Results of the band gap search over crystals of space group P2/m

The question was which of 11 crystals of space group P2/m has a band gap of 2.22 eV, within 0.09 eV. I calculated the band gap one candidate at a time with mBJ in VASP. Relaxation of the structures was done earlier, with PBE.

Below is the mean atomic mass of each candidate, which was known beforehand.

```
candidate   mean atomic mass (u)
Sc3InN4                       38
MgZnSi2N4                     25
Sc7InN8                       34
CsRbCdSnI6                   121
Pb4TeSeS2                    137
Li5PCl2                       17
Ga2AsP                        61
SrCuF3                        42
Ca4SnPbO8                     44
Pb4TeSeSO                    135
MgCuF3                        29
```

Among crystals of space group P2/m, a higher mean atomic mass has mostly gone with a smaller band gap in earlier results. That steered which candidate I picked next.

First up was Sc7InN8, with a result of 1.37 eV. The value was below the target. Going to a lower mean atomic mass meant Li5PCl2, at 17 u, which gave 3.02 eV. A linear estimate from the last two results gives a mean atomic mass of about 25 u. The nearest candidate still left was MgZnSi2N4 (25 u), which gave 3.65 eV. Against the rule of thumb, MgZnSi2N4 took the result further from the target, which shows that the mean atomic mass isn't all that matters. With the result too high, MgCuF3 came next because of its higher mean atomic mass (29 u). It gave 2.24 eV. That matches the target of 2.22 eV, so the search among the crystals ended here after four runs.